## Finding the strain along [010] under uniaxial stress at which Ru2SiGe (P2_1) reaches a chosen volume per atom

Problem: at which strain along [010] under uniaxial stress does the volume per atom of Ru2SiGe (P2_1) reach 13.903 Å³, within 0.006 Å³? We answer this with PBE calculations in VASP 6.6.1. Calculations are available only at the following settings: -1.6, -0.8, 0, +0.8 and +1.6 %.

Starting at 0 %, the calculation yields 13.965 Å³.
Physics tells us that stretching a crystal usually gives it more volume. With the current value too high, the search moves to -0.8 %, which gives 13.934 Å³.
A straight line through the last two runs reaches the target at about -1.60 %. The nearest available setting is -1.6 %, which gives 13.905 Å³.
We have reached the target of 13.903 Å³ within the tolerance, so we stop.